Finding the pressure that gives CuBiSeO (P4/nmm) the wanted volume per atom

The aim here is to find the pressure at which CuBiSeO (P4/nmm) has a volume per atom of 16.007 Å³, within 0.070 Å³. The calculations use PBEsol in VASP 6.6.1. We only have calculations at 0, 2.5, 5, 7.5 and 10 GPa, so those are the settings to choose from.

The first run, at 0 GPa, gives 16.886 Å³.

The value so far is too high. Since pressure lowers the volume per atom, the next setting to try is 5 GPa, which gives 16.049 Å³. This hits the target. The setting is 5 GPa, with a value of 16.049 Å³, found in two runs.